The question is which of 9 crystals that contain bismuth has a volume per atom of 21.28 Å³, within 0.80 Å³. I calculated the volume per atom for one candidate at a time, with PET-OMat-S in UPET.

Each candidate's mean atomic mass is already available. I list them below.

| candidate | structure | mean atomic mass (u) |
|---|---|---|
| LaFeBiO | P4/nmm | 105 |
| LaTi2BiO6 | R32 | 54 |
| CsBiF6 | R-3 | 57 |
| MnFeBi2O6 | R3 | 62 |
| BeBi3PS4 | P-43m | 88 |
| Al8BiAs7 | Pmm2 | 59 |
| Bi2Te3 | R-3m | 160 |
| Bi3Sb2Te5 | R-3m | 151 |
| Ga2In2BiP3 | Cm | 84 |

Earlier results for crystals that contain bismuth show that those with a higher mean atomic mass mostly have a larger volume per atom. I used that to choose among the candidates.

I started with Al8BiAs7, which gives 24.62 Å³.

That is too high. So the next candidate has a lower mean atomic mass: LaTi2BiO6, at 54 u. It gives 12.46 Å³.

That is too low. So the next candidate has a higher mean atomic mass: CsBiF6, at 57 u. It gives 21.07 Å³.

That matches the target of 21.28 Å³. The search ends with this crystal, after three runs.